To find a crystal with a basal-plane product of resistivity and mean free path of 18.8 ×10⁻¹⁶ Ω m² (within 0.6 ×10⁻¹⁶ Ω m²) among 10 crystals that contain titanium, I ran PBE calculations in VASP, one candidate after another. Earlier calculations already give us the Fermi velocity for every candidate, listed here:

```
candidate  structure  mean Fermi velocity (×10⁵ m/s)
TiTe2      CdI2 type                             4.0
Ti2AlAg       P4/mmm                             2.7
Ti2CN           R-3m                             5.9
TiAlN2         P-4m2                             2.9
TiAlSb2        P-4m2                             1.6
TiAlAs2        P-4m2                             2.0
TiCd          P4/nmm                             3.6
TiMo2         I4/mmm                             4.7
TiAl2W        P4/mmm                             3.3
TiMoC            R3m                             2.6
```

Among crystals that contain titanium, a higher Fermi velocity usually goes with a smaller basal-plane product of resistivity and mean free path, at least in earlier results. That steered which candidates I picked.

1. First up was Ti2CN, at 8.4 ×10⁻¹⁶ Ω m².
2. With the result too low, I turned to TiTe2, which has a lower Fermi velocity (4.0 ×10⁵ m/s), and obtained 19.2 ×10⁻¹⁶ Ω m².

So this is the crystal in question, and the search ended after two runs.